### Searching among single layers for a chosen in-plane Young's modulus

Which of 9 single layers reaches an in-plane Young's modulus of 46.6 N/m, within 2.0 N/m? To answer this, I computed the in-plane Young's modulus of one candidate at a time with PBE+D3 in GPAW 26.7.0.

The following table gives the previously calculated mean nearest-neighbour distance for each candidate.

```
candidate  mean nearest-neighbour distance (Å)
GaSe                                      2.47
AlBN2                                     1.54
GaInTe2                                   2.70
AlBSb2                                    2.26
GaS                                       2.36
GaTe                                      2.57
GaInS2                                    2.45
PbI2                                      3.26
SnI2                                      3.21
```

Earlier results for single layers show that those with a larger mean nearest-neighbour distance mostly have a lower in-plane Young's modulus. I used this trend to guide the choice of candidates.

My first calculation was for AlBSb2, giving 56.2 N/m. That is too high. Moving to a larger mean nearest-neighbour distance, I calculated GaS, whose mean nearest-neighbour distance is 2.36 Å, and found 78.0 N/m. The calculation for GaS departs from the rule of thumb, moving away from the target. Other factors besides the mean nearest-neighbour distance evidently play a role. I proceeded with the search. With the result too high, I selected GaInTe2, which has a larger mean nearest-neighbour distance of 2.70 Å. It yielded 47.2 N/m. This matches the target of 46.6 N/m within the tolerance, so the search ended here after three runs.